A target effective electron mass among crystals that contain oxygen

This search runs through 13 crystals that contain oxygen, one calculation at a time, until one has an effective electron mass of 0.187 mₑ, within 0.020 mₑ. All calculations use PBE in SIESTA. Here is the band gap for each candidate, as found in earlier calculations.

| candidate | band gap (eV) |
|---|---|
| LaSbO4 (Cmc2_1) | 1.585 |
| SrPbBi4O8 (Amm2) | 0.943 |
| ScInSi2O7 (C2/c) | 3.234 |
| SrLaTlWO6 (F-43m) | 2.193 |
| Mg2ZrSnO6 (Fm-3m) | 0.814 |
| Zr2HfO6 (C2) | 4.615 |
| SiGeSn2O8 (Cmmm) | 0.554 |
| HfAl2GeO6 (P4/mmm) | 2.016 |
| Na3LiC2O6 (Cm) | 3.886 |
| LuAlGa2O6 (Cm) | 2.412 |
| LaScAl2O6 (P4/mmm) | 1.942 |
| LuScSi2O7 (C2) | 4.550 |
| HfSiGeO6 (P2) | 4.192 |

The choice of candidates is guided by what earlier results show for crystals that contain oxygen: a larger band gap usually comes with a larger effective electron mass.

First in line is Na3LiC2O6, with a result of 0.666 mₑ. To bring the value down toward the target, we take LuAlGa2O6, with a smaller band gap of 2.412 eV. Its result is 0.301 mₑ. Joining the last two results with a straight line points to a band gap near 1.952 eV. The closest remaining candidate is LaScAl2O6, at 1.942 eV, which yields 0.799 mₑ. The result for LaScAl2O6 moved away from the target, against the rule of thumb, so the band gap is not all that counts. The search goes on. To bring the value down toward the target, we take SiGeSn2O8, with a smaller band gap of 0.554 eV. Its result is 0.175 mₑ. This result is within the tolerance, and so this crystal is the answer to the search.